Calculations with PBE in VASP are used to find the thickness of a film with (010) faces that brings the density of states near the Fermi level of MoP2 (Cmc2_1) to 0.59 states/eV per atom, within 0.02 states/eV per atom. Calculations can be done at 5.6, 11.2, 16.8 and 22.5 Å and at no other setting.

A first calculation at 22.5 Å yields 0.23 states/eV per atom. A value that is too low at the outermost setting leaves a single direction open. The search therefore continues with 11.2 Å and obtains 0.26 states/eV per atom.

The last step went the right way but not far enough, so the next run is at 5.6 Å, further on. It gives 0.59 states/eV per atom. This is within the tolerance, and the search ends.